Calculations with MACE-MPA-0 in MACE were used to find the pressure that brings the density of PdTe2 (CdI2 type) to 8.3 g/cm³ within 0.1 g/cm³. The computed settings are restricted to 0, 1.5, 3 and 6 GPa.

A first run was made at 0 GPa. It gives 7.9 g/cm³.

The value obtained so far is too low, and pressure raises the density. The search therefore moved to 3 GPa, where the result is 8.3 g/cm³. This meets the target within the tolerance, so the search terminates.